Which of 10 crystals that contain antimony has an estimated Vickers hardness of 1.98 GPa, within 0.05 GPa? To find out, we calculate the estimated Vickers hardness for one candidate after another with SevenNet-0 in SevenNet 0.13.0.

Earlier calculations already give the formation energy of each candidate, as listed in the table below.

```
candidate     structure  formation energy (eV/atom)
Al4BSb3As2           Cm                      −0.120
AlGa3SbAs3           Pm                      −0.321
GaIn2Sb3             Cc                      −0.119
AlIn3Sb2P2           Cm                      −0.179
GaInSbAs     I2_12_12_1                      −0.192
Al3SbAs2             Cm                      −0.383
Ga5InSb3As3          Cm                      −0.210
Ga7Sb2P5            R3m                      −0.298
Al3InSb2P2          R3m                      −0.277
Al4BSbAs4          Imm2                      −0.261
```

Earlier results for crystals that contain antimony show that those with a higher formation energy mostly have a lower estimated Vickers hardness, and this guides which candidate to try next. The first candidate is Ga5InSb3As3, and its estimated Vickers hardness comes out as 2.75 GPa. Because the result is too high, we choose Al4BSb3As2 next, whose formation energy of −0.120 eV/atom is higher. Its value is 3.50 GPa. The result for Al4BSb3As2 moved away from the target, against the rule of thumb, so the formation energy is clearly not all that counts. The search continues. Because the result is too high, we choose GaIn2Sb3 next, whose formation energy of −0.119 eV/atom is higher. Its value is 1.95 GPa. This is the crystal we were looking for, so the search ends here, after three runs.